The strain along [010] under uniaxial stress at which the transverse strain of Si7GeSn4 (Cm) reaches 0.3 %, within 0.1 %, is determined from PET-OMat-S calculations performed with UPET 0.3.1. The search was confined to the discrete settings -2, -1, +1 and +2 %.

The search is started at +2 %, where −0.5 % is obtained.

−1 % was tried next, because the value so far was too low and a crystal that is stretched in one direction usually shrinks across it. It gave 0.2 %. The result falls within the tolerance, and the search was terminated at this point.